Using LDA in GPAW, the density of states near the Fermi level is calculated candidate by candidate until one of the 12 crystals that contain aluminium comes within 0.010 states/eV per atom of 0.700 states/eV per atom. The geometries come from an earlier relaxation with PBE+D3(BJ).

Already available for all candidates is the mean atomic mass, given in this table.

```
candidate          mean atomic mass (u)
Al2Te3 (P-3m1)                     87.4
NbAlAs2Cl2 (P2/m)                  56.8
Al2GePbO6 (P-3m1)                  43.0
AlB3Sb2P2 (Pmm2)                   45.6
AlCuBrN (R3m)                      46.1
AlAuH4 (Cmmm)                      38.0
AlInTeSe2 (Cm)                     85.5
AlBSbN (Pmm2)                      43.4
Al2Cu (I4/mmm)                     39.2
VAlTe4 (P-6m2)                     98.1
TiAl2PbO6 (P-3m1)                  40.5
VAlSe4 (P2/m)                      65.6
```

Earlier results for crystals that contain aluminium show that those with a higher mean atomic mass mostly have a higher density of states near the Fermi level. This guides the choice of candidates.

Starting with AlCuBrN, the calculation gives 0.380 states/eV per atom.

The result falls short of the target. Moving to a higher mean atomic mass, the next candidate is AlInTeSe2 (85.5 u), which gives 0.155 states/eV per atom.

This does not fit the rule of thumb: the result for AlInTeSe2 is further from the target, showing that mean atomic mass alone does not settle it. The search continues. With the result too low, VAlTe4 follows, having a higher mean atomic mass of 98.1 u. It gives 0.704 states/eV per atom.

This crystal is the one that was looked for, found after three runs.